Which of 11 crystals that contain nitrogen has a minimum direct gap of 1.03 eV, within 0.07 eV? We calculate the minimum direct gap one candidate at a time with r2SCAN in VASP 6.6.1. Previous calculations supply the mean nearest-neighbour distance for all candidates. We list them here.

```
candidate      structure  mean nearest-neighbour distance (Å)
Y2AlInN4           P-4m2                                2.122
Al4SbP2N           P-4m2                                2.267
Sc2Al3InN6            Cm                                2.072
YIn5N6              P31m                                2.172
YSc2InN4            Pmmm                                2.307
Y2AlIn3N6             Cm                                2.182
Mg3Si2Ge2SnN8         P1                                1.864
Y6ScInN8            C2/m                                2.388
Ge2N2O            Cmc2_1                                1.787
Y3Al3Ga2N8            Pm                                1.962
Al5In3N8            P3m1                                1.937
```

Earlier results for crystals that contain nitrogen show that those with a larger mean nearest-neighbour distance mostly have a smaller minimum direct gap. We use this to guide the choice.

First comes Y3Al3Ga2N8, with a result of 2.35 eV. Too high, so we pick Al4SbP2N, with a larger mean nearest-neighbour distance of 2.267 Å, and get 0.49 eV. From the last two points, a straight line gave about 2.178 Å for the mean nearest-neighbour distance at the target. Y2AlIn3N6, with 2.182 Å, was nearest among those left and gave 1.02 eV. This crystal meets the target of 1.03 eV, so the search ends after three runs.